Among 12 crystals that contain copper, we want one whose shear modulus is 57.9 GPa, within 1.0 GPa. The shear modulus comes from PBE calculations in VASP, one crystal at a time.

For each candidate, the volume per atom is known from earlier work. Here are the values.

```
candidate	structure	volume per atom (Å³)
CuHg	CsCl type	16.93
AlInCu2S4	P-3m1	21.16
TiCu2Ag	Heusler	14.46
LiCuHgI4	P222	36.69
LiTi4CuS8	F-43m	18.29
InCu2BiO4	P2/m	15.94
Al2CuAg	Pmm2	15.36
CuRh	Pmma	13.28
ScInCu2O4	P2/m	13.73
CsCuCl3	cubic perovskite	24.81
CuCl	rock salt	16.95
InCuSeS	Cc	23.58
```

This rule holds for crystals that contain copper in earlier results: if the volume per atom is larger, the shear modulus is mostly lower. It guides the search.

We start with Al2CuAg. Its shear modulus comes out as 34.8 GPa. The value is below the target. So the next crystal should have a smaller volume per atom. CuRh has 13.28 Å³, and it gives 58.5 GPa. This value is close enough to 57.9 GPa. We have found our crystal.